Searching among crystals that contain tungsten for a wanted formation energy

I tried to identify which of 10 crystals that contain tungsten has a formation energy matching -2.175 eV/atom within 0.090 eV/atom. For this I ran PBEsol calculations in VASP, one candidate at a time.

I started from earlier calculations of the mean nearest-neighbour distance, which I collected for all candidates in this table:

```json
[
  {"candidate": "NbAl6W (C2/m)", "mean nearest-neighbour distance (Å)": 2.683},
  {"candidate": "HfWO5 (C2)", "mean nearest-neighbour distance (Å)": 1.896},
  {"candidate": "HfTiNbWN4 (P2/m)", "mean nearest-neighbour distance (Å)": 2.155},
  {"candidate": "ZrWC (Pm)", "mean nearest-neighbour distance (Å)": 2.363},
  {"candidate": "Co2W (P6_3/mmc)", "mean nearest-neighbour distance (Å)": 2.423},
  {"candidate": "RbW2O6 (Fd-3m)", "mean nearest-neighbour distance (Å)": 2.076},
  {"candidate": "W4Mo3 (Fmm2)", "mean nearest-neighbour distance (Å)": 2.720},
  {"candidate": "TiCo4Ir2W (Amm2)", "mean nearest-neighbour distance (Å)": 2.522},
  {"candidate": "VWO4 (Pmn2_1)", "mean nearest-neighbour distance (Å)": 1.928},
  {"candidate": "CrWMoN3 (R32)", "mean nearest-neighbour distance (Å)": 2.108}
]
```

For crystals that contain tungsten, earlier results suggest that the formation energy is mostly higher when the mean nearest-neighbour distance is larger. I used this rule to pick candidates. The first candidate I calculated was HfWO5, and its formation energy came out as -2.756 eV/atom. Because the result was too low, I looked for a larger mean nearest-neighbour distance and chose RbW2O6 at 2.076 Å. I got -2.210 eV/atom. This crystal matches the target of -2.175 eV/atom within the tolerance, which ended my search.